Minimum direct gap among crystals of space group P3m1 that contain sulfur

Goal: among 13 crystals of space group P3m1 that contain sulfur, find one with a minimum direct gap of 0.64 eV, within 0.04 eV. Minimum direct gap is calculated one candidate at a time with r2SCAN+rVV10 in VASP. For each candidate, formation energy is already known from earlier calculations:

| candidate | formation energy (eV/atom) |
|---|---|
| W2SeS3 | −0.871 |
| W2TeS3 | −0.691 |
| GeBi2Sb2S7 | −0.354 |
| HfPtSe2S2 | −1.089 |
| Hf4SeS7 | −1.845 |
| HfSeS | −1.720 |
| HfPtS4 | −1.191 |
| ZrHfSeS3 | −1.798 |
| In8TeSe6S | −0.624 |
| Ga3InS4 | −0.773 |
| Sn3SeS5 | −0.566 |
| GeBiSb3S7 | −0.322 |
| GeBi3SbS7 | −0.386 |

For crystals of space group P3m1 that contain sulfur, a higher formation energy has mostly gone with a smaller minimum direct gap in earlier results. That trend steers the selection.

First candidate: Hf4SeS7. Minimum direct gap: 1.40 eV. Result too high. Next candidate HfPtSe2S2, formation energy −1.089 eV/atom, higher than before. Result 1.38 eV. The result is above target, so GeBiSb3S7, with a higher formation energy of −0.322 eV/atom, is next. It gives 0.63 eV. This crystal is the one the search was looking for.